Finding the biaxial strain in the (001) plane that gives CoPt7 (Fm-3m) a chosen strain normal to the plane

Using SevenNet-0 in SevenNet, we search for the biaxial strain in the (001) plane that gives CoPt7 (Fm-3m) a strain normal to the plane of −3.45 %, within 0.30 %. At settings other than -2, -1, +1 and +2 %, no runs could be done.

Starting at −2 % gives a value of 3.19 %. Up to this point the value was too high. It is known that a crystal that is stretched in a plane usually gets thinner across it, so the search moved to −1 % and obtained 1.60 %. The last two runs give a linear estimate of about +2.2 %. The nearest setting to this is +2 %, where the result is −3.30 %. This is within the tolerance, so the search ended after three runs.